## Locating the thickness of a film with (10-10) faces at which InAs (wurtzite) reaches the wanted ionisation energy

At which thickness of a film with (10-10) faces does the ionisation energy of InAs (wurtzite) come to 4.84 eV, within 0.01 eV? We answer this with PBE runs in Quantum ESPRESSO. The setup allows runs at 3.8, 7.5, 11.3 and 15.1 Å and at no other settings.

Starting point 3.8 Å. Result: 5.05 eV.
At the extreme setting tried first, the value is too high, so only one direction is open. The next run takes 11.3 Å and returns 4.87 eV.
We continue in the same direction, to 15.1 Å, since the last step falls short. Result: 4.84 eV.
That lies close enough to 4.84 eV, and the search ends after three runs.

Below, every run from this note appears in the order of execution.

| thickness (Å) | ionisation energy (eV) |
|---|---|
| 3.8 | 5.05 |
| 11.3 | 4.87 |
| 15.1 | 4.84 |